The question is which biaxial strain in the (0001) plane gives NaRhO2 (R-3m) a mean nearest-neighbour distance of 2.1539 Å, to within 0.0020 Å. I answered it with PET-OMat-S calculations in UPET 0.3.1. Runs are only available at -4.5, -3, -1.5 and 0 %.

The first run, at 0 %, gives 2.1650 Å. Since stretching a crystal usually moves its atoms apart and the value so far is too high, -1.5 % is the next setting to try. It gives 2.1533 Å. Close enough to 2.1539 Å, so that ends the search after two runs.